Biaxial strain in the (10-10) plane required for a given volume per atom of ZnO (wurtzite)

The aim is to find the biaxial strain in the (10-10) plane at which ZnO (wurtzite) has a volume per atom of 11.933 Å³, within 0.010 Å³. The volume per atom is calculated with PBEsol in VASP. Runs are possible only at the following settings: -0.8, 0, +0.8 and +1.6 %.

At 0 %, the first calculation yields 11.858 Å³. +0.8 % is chosen next because the value so far is too low and stretching a crystal usually gives it more volume. It gives 11.938 Å³. This meets the target of 11.933 Å³ within the tolerance, and the search is complete after two runs.